We want to find, among 16 crystals of the WC type, one with a maximum zone-centre phonon frequency without LO shift of 182.1 cm⁻¹ (within 10.0 cm⁻¹). Each candidate is calculated in turn using PBEsol in Quantum ESPRESSO 7.5.

Here is the bulk modulus for each candidate, taken from earlier calculations:

```
candidate,bulk modulus (GPa)
CuIr,269
LiPd,95
NbAs,175
WC,412
LiPt,130
WP,261
AlAg,107
TaN,365
YTe,67
ZrTe,107
WN,410
WSi,234
TiSe,130
AlCu,125
HfSe,142
NbP,200
```

In crystals of the WC type, the bulk modulus and maximum zone-centre phonon frequency without LO shift have tended to move together in earlier results: a higher bulk modulus mostly means a higher maximum zone-centre phonon frequency without LO shift. That guides the search.

For the first calculation I took ZrTe. The result is 208.2 cm⁻¹.

This is too high. Going to a lower bulk modulus leads to LiPd, at 95 GPa, which gives 412.4 cm⁻¹.

LiPd does not follow the rule of thumb: its result is further from the target. So other factors besides the bulk modulus play a role. Since the result is too high, I moved to a crystal with a lower bulk modulus, namely YTe (67 GPa), which gives 181.8 cm⁻¹.

That is within tolerance, so this crystal is the answer to the search.